## Search for a target Fermi velocity among crystals of space group Immm

This search aims to identify, among 8 crystals of space group Immm, one whose Fermi velocity equals 2.639 ×10⁵ m/s within 0.090 ×10⁵ m/s. The Fermi velocity of each candidate is computed individually with PBE in VASP 6.6.1. The following table gives, for each candidate, the volume per atom taken from earlier calculations.

```
candidate	volume per atom (Å³)
RhRu2	13.873
AgRu3	15.232
TiRu3	14.331
Co2Rh	12.220
CuAgBi2	24.822
Pt2Rh	15.087
Ta2GeC	15.268
Ni2Pt	12.626
```

Earlier results show a trend for crystals of space group Immm: those with a larger volume per atom mostly have a higher Fermi velocity. Candidates are chosen with this in mind. The first calculation concerns CuAgBi2. Its Fermi velocity comes out at 8.087 ×10⁵ m/s. This is above the target, so a crystal with a smaller volume per atom is taken next. The choice is Ni2Pt, whose volume per atom is 12.626 Å³, and it gives 2.612 ×10⁵ m/s. This lies within the tolerance, and the crystal is accordingly the one being looked for.